The question is which of 12 crystals of space group R-3m that contain selenium has an elastic constant C33 of 63.40 GPa, within 1.00 GPa. The elastic constant C33 is calculated with PBE in VASP, one candidate at a time. Input data: the mean nearest-neighbour distance of each candidate, from earlier calculations.

| candidate | mean nearest-neighbour distance (Å) |
|---|---|
| Ge2SeS | 2.7556 |
| Hg2SeS | 2.8281 |
| SnPbSe2 | 3.0541 |
| MgZnSe2 | 2.7072 |
| Pb2TeSe | 3.1562 |
| Sn2TeSe | 3.0981 |
| Ge2TeSe | 2.8887 |
| Pb2SeS | 3.0369 |
| MgPb3Se4 | 2.9923 |
| Sn2SeS | 2.9580 |
| BaMgSe2 | 2.9683 |
| CdPbSe2 | 2.9436 |

Earlier results for crystals of space group R-3m that contain selenium show a trend. Those with a larger mean nearest-neighbour distance mostly have a lower elastic constant C33. This guides the choice of candidates. Sn2TeSe is calculated first. It gives 66.75 GPa. Since the value is too high, Pb2TeSe follows. Its mean nearest-neighbour distance of 3.1562 Å is larger. The calculation gives 62.72 GPa. The tolerance is met. This crystal is the result of the search.